The question for this part of the work was at what share of In replaced by Ga the band gap of ScIn3O6 (R3) comes to 2.0 eV, within 0.1 eV. We answered it with PBE calculations in VASP 6.6.1. Only the settings 0, 33.3, 66.7 and 100 % were available for runs, and no values between them have been computed.

We began at 66.7 % and obtained 2.6 eV. Since the value was above the target and one run alone gave no indication of direction, we tried 100 % next and obtained 3.0 eV. That step was in the wrong direction, and turning to the other side at 33.3 % gave 2.2 eV. That step was in the right direction but fell short, and going on to 0 % gave 2.0 eV. The result matches the target of 2.0 eV within the tolerance, and with four runs made the search was finished.